Here we search among crystals. There are 10 crystals of four elements to choose from. We want a band gap of 1.7 eV (within 0.2 eV). Each calculation uses GPAW 26.7.0 with r2SCAN and covers one candidate. Before these calculations, each structure was relaxed with PBE.

We already know the mean atomic mass for every candidate. Here it is:

| candidate | mean atomic mass (u) |
|---|---|
| Zn3Cd5SeS7 (P3m1) | 66 |
| AlGa2AsP2 (Imm2) | 51 |
| ScTaPb2O6 (Fm-3m) | 74 |
| AlGaSbAs (P3m1) | 73 |
| Na3LiBrCl3 (Imm2) | 33 |
| TiGe2SnO6 (P4/mmm) | 41 |
| MgZnSi2N4 (Pc) | 25 |
| GaInAsP (Pmm2) | 73 |
| YScGaN3 (P3m1) | 41 |
| LuYAl2O6 (R32) | 41 |

Among crystals of four elements, a higher mean atomic mass mostly goes with a smaller band gap. This guides our choice.

We start with AlGaSbAs. The result is 0.6 eV. To bring the value up, the next candidate has a lower mean atomic mass: Zn3Cd5SeS7 (66 u). The result is 1.1 eV. With the result below the target, the search moved to AlGa2AsP2, whose mean atomic mass is lower at 51 u, and obtained 1.9 eV. That is our crystal. In total we made three runs.